The aim is to find the share of Si replaced by Ge at which NaGaSi2O6 (C2/c) has a volume per atom of 11.25 Å³, to within 0.05 Å³. Calculations use PBEsol in VASP. The available settings are 0, 25, 50, 75 and 100 %. No other settings can be run.

At 50 %, the first run gives 11.04 Å³. This is too low. One run does not show which way to go, so a second run is made at 0 %. It gives 10.57 Å³. From a straight line through the last two points, the target lies at about 72 %. The run at 75 % gives 11.26 Å³. That is close enough to 11.25 Å³. No further runs are needed.